**Searching crystals of three elements for a given effective hole mass**

The goal is to find, among 13 crystals of three elements, a crystal whose effective hole mass is 1.72 mₑ to within 0.06 mₑ. The effective hole mass was computed with optB88-vdW in CP2K, candidate by candidate. The structures themselves come from an earlier relaxation with PBE, not with the method used here. Earlier calculations give the following minimum direct gap for the candidates:

```
candidate  structure  minimum direct gap (eV)
InBN2            R3m                      0.8
Si4GeC5          R3m                      3.1
MgCdTe2         P3m1                      0.9
Sc5InN6         C2/m                      1.6
Al3InAs4         R3m                      0.8
Cd4SeS3         P3m1                      0.6
Sc5Al3N8        P2/m                      0.6
HfSi4C5         P3m1                      1.2
BaClF         P4/nmm                      5.4
CsAu2I3         Cmcm                      1.4
CdPbTe2         P3m1                      0.6
Mg2Pb3Se5     I4/mmm                      0.7
Cd4PbSe5        Imm2                      1.3
```

What helps here is that, in earlier results for crystals of three elements, a larger minimum direct gap has mostly come with a larger effective hole mass. So the minimum direct gap can guide which one to check. First up: Al3InAs4, with an effective hole mass of 0.18 mₑ. Since the result is below the target, I picked a crystal with a larger minimum direct gap, Si4GeC5 with 3.1 eV, and got 0.53 mₑ. Too low means going to a larger minimum direct gap. For BaClF (minimum direct gap 5.4 eV) the result is 1.70 mₑ. This crystal fits 1.72 mₑ, which means the search is over after three runs.